## How a crystal with a target substitution energy is picked out from aluminium-doped crystals

Here it is shown how one of 11 aluminium-doped crystals can be found with a substitution energy within 0.1 eV of 0.4 eV. Each calculation is made with LDA in CP2K 2026.2 and covers a single candidate.

Before the search is started, the known values of change in volume per atom for the candidates are listed, taken from earlier calculations.

```
candidate	crystal structure	defect	change in volume (%)
GaIn3Te2Se2	P3m1	Al-doped, cell of 32 atoms	-0.9
SnS2	CdI2 type	Al-doped, −1.2% biaxial strain in the (0001) plane, cell of 27 atoms	-3.7
CdSnSe2	P4/mmm	Al-doped, cell of 32 atoms	-0.3
TiSn2S6	C2/m	Al-doped, cell of 27 atoms	-3.1
CdZnS2	P-4m2	Al-doped, cell of 32 atoms	-0.2
SnPb3S4	Cmmm	Al-doped, cell of 32 atoms	-0.5
Si5Sn	P-3m1	Al-doped, cell of 36 atoms	0.3
PbO2	Pnma	Al-doped, cell of 24 atoms	-2.4
ZnSiAsP	Cc	Al-doped, cell of 32 atoms	0.7
Si2Ge3Sn5	R3m	Al-doped, cell of 30 atoms	-1.3
Si2Ge	P3m1	Al-doped, cell of 24 atoms	1.1
```

For aluminium-doped crystals, the change in volume per atom and the substitution energy have mostly risen together in earlier results: a larger change in volume per atom went with a higher substitution energy. The next candidate is chosen on this basis. The calculation is first made for Al-doped GaIn3Te2Se2, giving −0.3 eV. The value is too low. The next candidate is therefore Al-doped Si5Sn, whose change in volume per atom of 0.3 % is larger, and 0.4 eV is found for it. The target, 0.4 eV, is met within the tolerance, so the search ends with this crystal after two runs.